Calculations with PBEsol in the unnamed plane-wave code are used to find at which strain along [100] under uniaxial stress the mean nearest-neighbour distance of MgTiCo6C2 (P4/mmm) comes to 1.9978 Å, within 0.0007 Å. Calculations can be done at -2, -1, 0, +1 and +2 % only.

First run: 0 %, giving 2.0013 Å. The current result is too high. It is known that stretching a crystal usually moves its atoms apart. This points to −2 %, which gives 1.9914 Å. Drawing a straight line through the last two results gives about −0.7 %. At −1 %, the nearest setting, the result is 1.9977 Å. This lies within the tolerance. The search stops here, after three runs.